The question is simple: for which pressure does the lattice parameter a of Ga2Cu2Se3S (C2) come to 11.9989 Å, within a margin of 0.0100 Å? Calculations with PBEsol in the unnamed plane-wave code supply the answer. Any answer has to come from a short list, since runs are available at 0, 1, 2, 3 and 4 GPa and nowhere in between.

The opening run is made at 0 GPa and returns 12.1965 Å. Because pressure usually shortens the lattice parameters, a value that is too high points towards 2 GPa. Running that setting yields 12.0928 Å. A straight line through the last two runs reaches the target at about 3.8 GPa. The nearest available setting is 4 GPa, which gives 11.9998 Å. That is within the tolerance, so the search stops here.